# Electron affinity as a selection criterion for films with (010) faces

Among 13 films with (010) faces, one is sought whose electron affinity lies within 0.1 eV of 3.9 eV. The electron affinity is obtained candidate by candidate from revPBE calculations in GPAW. The geometries were taken from an earlier relaxation with PBEsol. The table below lists the band gap for each candidate, taken from earlier calculations.

```
candidate,crystal structure,film,band gap (eV)
Ga5As3P2(010),Cm,3.9 Å,1.771
Si2GeN4(010),P2_1/m,7.4 Å,1.127
YNbO4(010),P2/c,10.8 Å,3.222
Al3As2P(010),Cc,11.9 Å,1.039
AlGa3As2P2(010),Cm,9.8 Å,0.896
Sc2GaN3(010),Immm,4.5 Å,1.338
HfO2(010),P2_1/c,10.3 Å,1.743
Na2CdSnSe4(010),C2/m,9.9 Å,0.536
Ge3Sn3Te3SeS2(010),Cm,12.4 Å,0.773
Na2CuF4(010),P2_1/c,13.8 Å,1.137
Li2PdO2(010),Immm,7.6 Å,1.051
Al3Ga2AsP4(010),Cm,5.8 Å,0.428
Al2SiGeO7(010),Cm,11.8 Å,3.069
```

Earlier results for films with (010) faces show that those with a larger band gap mostly have a smaller electron affinity. This guides the choice of candidate.

Si2GeN4(010) is taken first. Its electron affinity is 4.6 eV. With the result above the target, Ga5As3P2(010) follows, having a band gap of 1.771 eV, which is larger. Its result is 3.4 eV. From the last two results, a linear estimate suggests a band gap of about 1.503 eV. The remaining candidate nearest to this is Sc2GaN3(010) (1.338 eV), giving 2.5 eV. The value for Sc2GaN3(010) departs from the target rather than approaching it, so the band gap is only a partial guide. With the result below the target, Na2CuF4(010) follows, having a band gap of 1.137 eV, which is smaller. Its result is 4.0 eV. As the value meets the target of 3.9 eV within the tolerance, the search ends with this crystal.